Which shear strain between [0001] and [1-100] brings the mean nearest-neighbour distance of V3As2Se3 (P-62m) to 2.5064 Å, within 0.0004 Å? Calculations with PET-OMat-S, done in UPET 0.3.1, settle this. The available settings are 0, +1.5, +3 and +4.5 %. No other setting can be run.

Run 1 is at 0 %. It gives 2.5131 Å. The first run used a setting at one end of the range. Its value was too high. Only settings on one side remain. The next run uses +1.5 %. It gives 2.5093 Å.

The last two runs define a straight line. It meets the target near +2.6 %. The closest setting is +3 %, which gives 2.5062 Å. This matches 2.5064 Å within the tolerance. The search stops after three runs.